To find which of 11 crystals of three elements comes within 0.300 of an electronic permittivity of 6.566, I ran PBEsol in the unnamed plane-wave code for one candidate at a time.

The band gap for each candidate, from earlier calculations:

| candidate | structure | band gap (eV) |
|---|---|---|
| Al4GaN5 | R3m | 2.826 |
| B3As2N | Cmc2_1 | 1.628 |
| Li6CdBr8 | Fm-3m | 3.200 |
| MgTiO3 | P4mm | 2.868 |
| CdTiO3 | R3c | 2.540 |
| ZrZnO3 | R-3 | 3.955 |
| Na2BrF | R-3m | 3.007 |
| Na5BrCl4 | I4/mmm | 4.635 |
| TaIrGe | half-Heusler | 0.897 |
| CaTiO3 | cubic perovskite | 1.889 |
| Ba3SrO4 | Pm-3m | 1.954 |

For crystals of three elements, earlier results show a lower electronic permittivity mostly in those with a larger band gap. The search follows this. For Li6CdBr8, the first candidate, the result is 3.728. Too low. I moved to a smaller band gap with CdTiO3 (2.540 eV), which gives 6.400. This is the crystal I was looking for, so the search ends here.